The volume per atom of MgCdNF (P3m1) as a function of the biaxial strain in the (0001) plane

The target is a volume per atom of 16.39 Å³ for MgCdNF (P3m1), with a tolerance of 0.04 Å³. The setting to be varied is the biaxial strain in the (0001) plane. All runs use PET-OMat-S in UPET 0.3.1. Only the settings -1.5, 0, +1.5 and +3 % can be computed. Values between them are not available.

We begin at 0 %. The result is 15.97 Å³.
The current value is too low. We recall that stretching a crystal usually gives it more volume. This points to +1.5 % as the next setting, and the calculation gives 16.21 Å³.
A linear estimate from the last two results points to about +2.6 %. We take the closest setting, +3 %, and obtain 16.39 Å³.
This is within the tolerance. No further run is needed.

The runs described so far are gathered in the table below, in their original order.

```
strain (%)  volume per atom (Å³)
0                          15.97
1.5                        16.21
3                          16.39
```